Searching crystals of space group I4/mmm that contain tin for a crystal with the wanted elastic constant C13

Which of 11 crystals of space group I4/mmm that contain tin has an elastic constant C13 of 14.9 GPa, to within 3.0 GPa? I answer it with PET-OMAD-S in UPET, one candidate after another. Here is the formation energy for each candidate, as known from earlier calculations.

```
candidate	formation energy (eV/atom)
In2AgSn2	0.003
Cs2Mg5Sn3	-0.255
Sn5Te4Se	-0.315
SrSnBi2	-0.451
SnPb2SeS2	-0.514
In2AuSn2	-0.052
CuAuSn	-0.125
SnPb4Te5	-0.355
V2Sn	-0.085
ZnSn4Te5	-0.247
In2CuSn2	0.046
```

Among crystals of space group I4/mmm that contain tin, a higher formation energy mostly goes with a higher elastic constant C13, according to earlier results. That guides which candidate I try. I start with SnPb4Te5, which gives 3.1 GPa. Since the result lies below the target, I pick Sn5Te4Se, whose formation energy is higher at −0.315 eV/atom. It gives 7.6 GPa. A linear estimate places the target at a formation energy near −0.250 eV/atom. Among the remaining crystals, ZnSn4Te5 with −0.247 eV/atom is closest. It gives 13.2 GPa. This lies within the tolerance, so the search ends with this crystal after three runs.